Our goal here is a volume per atom of 15.597 Å³ for SiO2 (C222_1), within 0.020 Å³. We vary the strain along [100] under uniaxial stress and calculate each setting with MACE-MPA-0 in MACE 0.3.16. Here the calculations cover -1, -0.5, 0, +0.5 and +1 % and no other settings.

Running first at 0 %, we get 15.801 Å³. Right now we are too high. Here the physics helps: stretching a crystal usually gives it more volume. That points us to -1 %, which gives 15.605 Å³. That falls inside the tolerance around the target, and we are done after two runs.